## Screening films that contain arsenic for a target ionisation energy

This search looked for a crystal among 12 films that contain arsenic whose ionisation energy was 3.99 eV to within 0.07 eV. Each candidate was calculated separately with PBEsol in VASP 6.6.1.

Earlier calculations had already given mean nearest-neighbour distance for every candidate. These values are listed below.

| candidate | crystal structure | film | mean nearest-neighbour distance (Å) |
|---|---|---|---|
| Al2BAsP2(100) | Imm2 | 7.3 Å | 2.102 |
| Si2Ge2AsN3O2(100) | – | 10 Å, As at the surface | 1.749 |
| Al5As3P2(100) | I-4m2 | 4.0 Å | 2.346 |
| KSr2AsI2(11-20) | P-6m2 | 4.5 Å | 3.141 |
| BaSrHgAs2(11-20) | P3m1 | 4.6 Å | 2.791 |
| ZnNiAs2Te2(100) | Pmn2_1 | 4.3 Å | 2.384 |
| Al2GaSb2As(010) | Imm2 | 12.7 Å | 2.530 |
| GaInAsN(11-20) | R3m | 3.6 Å | 2.087 |
| Ga6As5P(010) | Cm | 6.0 Å | 2.410 |
| BAs(110) | zinc blende | 22.0 Å | 2.054 |
| Ga2In2SbAs3(11-20) | R3m | 10.6 Å | 2.532 |
| In2AsP(11-20) | R3m | 4.2 Å | 2.518 |

In earlier results for films that contain arsenic, a lower ionisation energy was mostly found where the mean nearest-neighbour distance was larger. This trend guided the search.

Ga6As5P(010) was calculated first and gave 5.09 eV.

Since the last result exceeded the target, KSr2AsI2(11-20) was tried next, as its mean nearest-neighbour distance of 3.141 Å was larger. It gave 3.55 eV.

The last two results, joined by a straight line, suggested a mean nearest-neighbour distance of about 2.932 Å. The next run was therefore for BaSrHgAs2(11-20), at 2.791 Å, and gave 3.96 eV.

This crystal met the tolerance, and the search ended with it. In total, three runs were made.